A crystal with the wanted volume per atom among crystals that contain aluminium

Which of 9 crystals that contain aluminium has a volume per atom of 19.8 Å³, to within 0.7 Å³? I answer it with PBE in VASP 6.6.1, one candidate after another.

Here is the known mean atomic mass of every candidate.

```
candidate  structure  mean atomic mass (u)
ScAl3N4           P1                    23
Mg3Al3Pd2      Pm-3m                    46
Al3Pd2Si      P6/mmm                    54
AlN             Ibam                    20
AlBBi2         P-4m2                   114
AlRu5          P-62m                    89
ScAl5         P4/mmm                    30
Al2O3          P-6m2                    20
Al2O3            R-3                    20
```

Earlier results for crystals that contain aluminium show that those with a higher mean atomic mass mostly have a larger volume per atom, and I use that to guide the choice.

The first candidate is Al2O3 (P-6m2), with a volume per atom of 11.5 Å³. Since the result lies below the target, I pick Al3Pd2Si, whose mean atomic mass is higher at 54 u. It gives 28.3 Å³. Going by a straight line through the last two results, the target lies near a mean atomic mass of 37 u. The closest remaining candidate is ScAl5, at 30 u, which gives 17.4 Å³. The linear estimate from the last two results points to a mean atomic mass of about 35 u. Mg3Al3Pd2 is nearest among those left, with 46 u, and comes out at 20.3 Å³. This lies within the tolerance, so the search ends with this crystal after four runs.